Finding a crystal with a given Young's modulus among crystals of space group Pm that contain antimony

We have 12 crystals of space group Pm that contain antimony. We want one with a Young's modulus of 43.76 GPa, give or take 2.00 GPa. Each candidate is calculated separately with PET-OMat-S in UPET.

For each candidate, the mean nearest-neighbour distance has been calculated before. These values are collected below.

\begin{tabular}{lr}
\hline
candidate & mean nearest-neighbour distance (Å) \\
\hline
Ga6In6SbAs2P9 & 2.469 \\
NiCu3Sb3As5 & 2.485 \\
GaB3Sb2AsP & 2.153 \\
Cd3Pd3Sb2 & 2.775 \\
Al2GaInSb2As2 & 2.584 \\
Al5GaSb3As2P & 2.525 \\
Al2GaInSb4 & 2.714 \\
Ga3In3SbAsP4 & 2.489 \\
In4SbAsP2 & 2.632 \\
GaIn3Sb4 & 2.790 \\
Ga6Sb3As2P & 2.510 \\
Cd3Pt3SnSb & 2.732 \\
\hline
\end{tabular}

We can use earlier results for crystals of space group Pm that contain antimony. In these, a larger mean nearest-neighbour distance usually comes with a lower Young's modulus. So the mean nearest-neighbour distance helps us choose. The search starts at In4SbAsP2. There the Young's modulus is 64.42 GPa. The result is above what we want. We turn to Cd3Pd3Sb2, which has a larger mean nearest-neighbour distance of 2.775 Å. Its calculation gives 43.96 GPa. That is a match. The crystal meets the target of 43.76 GPa, and the search ends after two runs.